## The density across crystals of space group R3 that contain oxygen and the search for a desired value

Which of 14 crystals of space group R3 that contain oxygen attains a density of 6.286 g/cm³, within a tolerance of 0.100 g/cm³? Candidates are calculated in turn, at the MACE-MPA-0 level in MACE. The mean atomic mass is already known for every candidate and is listed in the following table.

| candidate | mean atomic mass (u) |
|---|---|
| VMn2AlO6 | 28.38 |
| LuTaPb2O6 | 86.63 |
| ScAl2GaO6 | 26.46 |
| LaYAl2O6 | 37.78 |
| ScAl3O6 | 22.19 |
| LaRu2SbO6 | 55.88 |
| HfTiCd2O6 | 54.72 |
| TiGa3O6 | 35.30 |
| LuGa2InO6 | 52.52 |
| Li2TaOsO6 | 48.11 |
| MgZr2ZnO6 | 36.81 |
| MgCdGeSnO6 | 42.40 |
| MgZnSiGeO6 | 28.64 |
| MgCdSiGeO6 | 33.34 |

For crystals of space group R3 that contain oxygen, previous results indicate that the density tends to be higher when the mean atomic mass is higher. This tendency informs which candidate is tried.

We begin with ScAl2GaO6, which gives 4.486 g/cm³.

The next candidate, Li2TaOsO6, has a higher mean atomic mass, namely 48.11 u, since the last result was too low. Its value is 7.486 g/cm³.

A linear estimate places the target at a mean atomic mass of about 39.45 u, and the remaining candidate nearest to it is LaYAl2O6, whose mean atomic mass is 37.78 u. Its result is 5.210 g/cm³.

The two most recent results, taken as lying on a straight line, indicate a mean atomic mass of approximately 42.66 u. MgCdGeSnO6, with 42.40 u, is closest to this and yields 6.219 g/cm³.

This is the crystal that was sought, and the search ends after four runs.